For MgZn2Cd3O6 (P31m), the strain along [11-20] under uniaxial stress was sought at which the uniaxial stress equalled −0.3 GPa to within 0.1 GPa. The uniaxial stress was calculated with r2SCAN using the unnamed code. No settings other than -1, -0.5, +0.5 and +1 % could be used for the runs.

A first calculation was carried out at +1 % and gave 0.8 GPa. The current value was too high, and because more stretching needs more tensile stress, the search turned to the side this implied. At +0.5 % the result was 0.4 GPa.

A straight line through the last two results reached the target at about −0.37 %. The nearest available setting was −0.5 %, which gave −0.4 GPa. As this was within the tolerance, the search stopped at that point.

The following table records every run in the sequence in which it was carried out.

\begin{tabular}{lr}
\hline
strain (\%) & uniaxial stress (GPa) \\
\hline
1 & 0.8 \\
0.5 & 0.4 \\
-0.5 & -0.4 \\
\hline
\end{tabular}